Search over 15 films that contain oxygen for a band gap of 2.97 eV within 0.10 eV. Method: PBEsol in VASP, one candidate per run. From earlier calculations, the candidates have the following mean nearest-neighbour distances.

\begin{tabular}{lrrr}
\hline
candidate & crystal structure & film & mean nearest-neighbour distance (Å) \\
\hline
CsAuO(100) & Cmcm & 8.7 Å & 2.3197 \\
MgO(11-20) & wurtzite & 5.0 Å & 1.9231 \\
CeRuPO(100) & P4/nmm & 4.0 Å & 2.2159 \\
GaAgO2(11-20) & P3m1 & 7.8 Å & 1.9246 \\
Al5GaO9(0001) & – & 13 Å, Ga at the surface & 1.8328 \\
Zr3Hf2O10(100) & – & 9 Å, Hf at the surface & 2.0459 \\
MgTi2O5(001) & Cmcm & 5.0 Å & 1.8119 \\
PbSO3(010) & P2\_1/m & 10.6 Å & 1.7246 \\
MgZnO2(110) & P4/mmm & 6.4 Å & 2.1074 \\
Ta3W3Se2O10(100) & – & 10 Å, Se at the surface & 2.0615 \\
AlPO4(100) & I-4 & 7.6 Å & 1.5823 \\
TaCrO4(010) & Cmmm & 13.1 Å & 1.9401 \\
MgGeO2(001) & Pnma & 5.0 Å & 1.8837 \\
AlAgO2(010) & Pna2\_1 & 3.4 Å & 1.8171 \\
BaCeO3(001) & Pnma & 12.4 Å & 2.2744 \\
\hline
\end{tabular}

For films that contain oxygen, earlier results link a larger mean nearest-neighbour distance mostly to a smaller band gap. The next candidate is picked accordingly.

The first run, for Al5GaO9(0001), gives 4.00 eV.

Above the target, so a larger mean nearest-neighbour distance is needed: TaCrO4(010), at 1.9401 Å, gives 0.00 eV.

By a straight line through the last two results, the target lies at a mean nearest-neighbour distance of about 1.8604 Å, so MgGeO2(001) (1.8837 Å) is next: 2.94 eV.

This is the crystal sought. The search took three runs.